MACE-MPA-0 calculations in MACE 0.3.16, one candidate at a time, seek a shear modulus of 20.84 GPa (within 2.00 GPa) among 11 crystals with the antifluorite structure. Earlier calculations give the following values of volume per atom for the candidates:

```
candidate  volume per atom (Å³)
Rh2Bi                      19.8
Al2Cu                      16.2
Mg2Si                      21.3
Mg2Pb                      27.5
Li2Se                      18.5
Al2Au                      18.5
Zn2Pt                      17.7
Mg2Sn                      25.9
Al2Ir                      17.0
Co2P                       11.3
Al2Co                      14.8
```

Among crystals with the antifluorite structure, those with a larger volume per atom have mostly had a lower shear modulus in earlier results, and the choice of candidates follows this. The search starts with Mg2Si, whose shear modulus comes out as 32.66 GPa. Too high. Next is Mg2Sn, whose volume per atom is larger at 25.9 Å³, giving 21.94 GPa. The value falls inside the tolerance, so the search stops with this crystal.